Goal: among 15 crystals of space group Cm that contain oxygen, find one whose longitudinal speed of sound is 5.249 km/s within 0.100 km/s. Method: MACE-MPA-0 calculations in MACE, one candidate after another. The following table shows each candidate with its known mean atomic mass.

```
candidate      mean atomic mass (u)
LaLuTaAsO8                       58
SnPbBiSbCl2O4                    79
Lu3AlO6                          65
Sc2GaInO6                        37
LaBi3O8                          74
Li3AlGa2O6                       24
Mg2ZnCdO4                        36
Li3AlGaInO6                      27
Ti3VO8                           27
KZrTiSnO6                        39
Y2ZrHfO7                         51
TiSiN2O                          24
Sc2TiSnO7                        33
Y2SiGeO7                         36
LuYO3                            62
```

For crystals of space group Cm that contain oxygen, earlier results give a useful rule: when the mean atomic mass is higher, the longitudinal speed of sound is mostly lower. The choice below follows this rule.

1. Starting with Lu3AlO6, we obtain 4.189 km/s.
2. The result is below the target. The next choice is a crystal with a lower mean atomic mass: Y2ZrHfO7, at 51 u. It gives 5.246 km/s.

The value is within the tolerance. This crystal is therefore the one sought, and the search ends after two runs.